Goal: among 12 crystals that contain aluminium, find one with a volume per atom of 13.84 Å³ (tolerance 0.50 Å³). Each candidate is calculated separately in MACE 0.3.16 at the MACE-MPA-0 level. Known mean atomic masses of the candidates:

| candidate | mean atomic mass (u) |
|---|---|
| ScAl3N4 (Pm) | 23 |
| Al3InC3 (P-6m2) | 33 |
| TiAlBi2O6 (R3) | 59 |
| Al2Mo2CN3 (P3m1) | 37 |
| Ga3AlAs4 (P3m1) | 67 |
| SrLaAlO4 (I4mm) | 45 |
| CaTiAl2O6 (R32) | 24 |
| Al3GaSb4 (I-42m) | 80 |
| TiAl2Bi3O9 (P4/mmm) | 58 |
| Al2CoCu (Cmme) | 44 |
| MgAlNO (Pmc2_1) | 20 |
| AlNi2As (Pmn2_1) | 55 |

For crystals that contain aluminium, earlier results link a higher mean atomic mass with a larger volume per atom in most cases. Candidates are picked with this in mind.

First candidate: CaTiAl2O6, with a volume per atom of 9.92 Å³.

The result lies below the target. The next candidate therefore has a higher mean atomic mass: Al2Mo2CN3, at 37 u, which gives 9.77 Å³.

The rule of thumb fails for Al2Mo2CN3: its result lies further off. The mean atomic mass is only a rough guide. To bring the value up, SrLaAlO4 is chosen (mean atomic mass 45 u, higher). Result: 12.89 Å³.

To bring the value up, AlNi2As is chosen (mean atomic mass 55 u, higher). Result: 13.53 Å³.

This crystal fits the target, and the search ends after four runs.